### Selecting from sheets that contain oxygen by ionisation energy

Among 8 sheets that contain oxygen, one with an ionisation energy of 6.3 eV (tolerance 0.1 eV) is sought. Each candidate is calculated separately, r2SCAN+rVV10 in VASP. Geometry relaxation was done separately, with r2SCAN+D3(BJ). Earlier calculations give the band gap of each candidate:

```
candidate          form  band gap (eV)
ZrMo2O8    single layer           3.71
As2O3          2 layers           4.16
SnO            4 layers           0.38
Bi2S2O         2 layers           0.89
LuBiS2O        2 layers           0.75
SbPO4          2 layers           4.60
AlHO2          4 layers           5.21
AgBiCl2O   single layer           1.35
```

Among sheets that contain oxygen, a larger band gap has mostly gone with a higher ionisation energy in earlier results. The search uses this to pick candidates. Run 1, SbPO4: 6.7 eV. Too high. As2O3, whose band gap is 4.16 eV, is smaller in band gap and gives 6.2 eV. That is within the tolerance around the target of 6.3 eV, so this crystal is the answer. The search took two runs.